Adjusting share of N replaced by C to reach a set lattice parameter c for Ca2N (R-3m)

Question: at which share of N replaced by C does the lattice parameter c of Ca2N (R-3m) reach 19.613 Å, within 0.020 Å? Answered by calculations with PET-MAD-S 1.6 in UPET 0.3.1. Runs can be set up at 0, 8.33, 14.29 and 25 %. Intermediate settings are not possible.

Starting at 8.33 %, the result is 19.385 Å. The value is below the target, and the direction is not yet known. Second run at 25 % gives 19.610 Å. The target was 19.613 Å, and this result is within tolerance. Done.